# Searching among crystals that contain tungsten for a given band gap

Which of 8 crystals that contain tungsten has a band gap of 0.713 eV, within 0.010 eV? To answer this, we calculate the band gap of one candidate after another with vdW-DF-cx in Quantum ESPRESSO 7.5. The structures on which these results rest had been relaxed with rev-vdW-DF2 beforehand. The known values of the mean atomic mass for the candidates are given in the following table.

| candidate | structure | mean atomic mass (u) |
|---|---|---|
| WMo3Te8 | P-6m2 | 124.37 |
| W3MoSe3S5 | Pm | 87.06 |
| WS2 | P6_3/mmc | 82.65 |
| W3MoSe8 | Pmm2 | 106.60 |
| ReWTe4 | P-6m2 | 146.74 |
| W3MoTe8 | P-6m2 | 139.02 |
| W4Te7Se | P3m1 | 142.29 |
| W3MoTeSe2S5 | Pm | 91.11 |

Since earlier results for crystals that contain tungsten show that a higher mean atomic mass mostly accompanies a smaller band gap, we let the mean atomic mass guide the choice.

The first calculation, for WS2, yields a band gap of 0.973 eV. The value lies above the target, which points to a crystal with a higher mean atomic mass. For W3MoSe8, with 106.60 u, the result is 0.901 eV. As the result is too high, we proceed to WMo3Te8, whose mean atomic mass of 124.37 u is higher. The calculation gives 0.717 eV. This meets the requirement, and the search is complete after three runs.